Tuning the band gap of SrF2 (fluorite) through the pressure

In this example we search for a value of the pressure. At that value, the band gap of SrF2 (fluorite) should be 7.465 eV, give or take 0.050 eV. We use PBE in Elk for every run. Keep in mind how the structures were prepared. They were relaxed earlier with PBEsol. Keep in mind that only a few settings are available. They are 0, 5, 10, 15 and 20 GPa.

First we try 10 GPa. We obtain 7.713 eV.

This value is too high. One run does not tell us which way to go. So we make a second run at 0 GPa, which gives 7.089 eV.

From the last two runs, a linear estimate gives about 6.0 GPa. The nearest available setting is 5 GPa. It yields 7.433 eV.

This is within the tolerance. So the search stops here.